Using MACE-MPA-0 in MACE 0.3.16, I searched for the share of Si replaced by Ga that brings the lattice parameter a of NiPtIr2Si4 (Pm) to 5.5386 Å, within 0.0040 Å. The available settings are 0, 6.25, 12.5 and 25 %. No runs are possible between or beyond these values.

The search began at 12.5 %, with a result of 5.4828 Å. The result lies below the target, but one run says nothing about the direction, so I added a run at 0 %. That gave 5.4564 Å. Wrong direction. On the other side, at 25 %, I got 5.5408 Å. Since this lies within the tolerance, no further runs were needed. The search took three runs in total. By interpolating between the runs, I place the exact target of 5.5386 Å at about 24.53 %.